A search by band gap among crystals of space group R-3

The task is to find, among 12 crystals of space group R-3, one with a band gap of 3.28 eV, within 0.10 eV. Candidates are calculated one by one with PBEsol in the unnamed code. Below is the volume per atom for each candidate, taken from earlier calculations.

| candidate | volume per atom (Å³) |
|---|---|
| MnNiO3 | 9.0 |
| C | 5.5 |
| CaMnF6 | 14.6 |
| TiZnO3 | 10.2 |
| Ba2TaBiO6 | 15.5 |
| Br | 32.1 |
| ZnSnO3 | 11.4 |
| ZnGeO3 | 9.9 |
| MnSnF6 | 15.2 |
| Si | 17.7 |
| Mo3Se4 | 20.7 |
| Sc6TeO12 | 11.2 |

Earlier data on crystals of space group R-3 help here. Those with a larger volume per atom tend to have a smaller band gap. So the volume per atom points to the next candidate.

Start with Si. Result: 0.00 eV. Too low. Next comes a crystal with a smaller volume per atom, C (5.5 Å³). Result: 3.33 eV. The result is within the tolerance. The search ends with this crystal.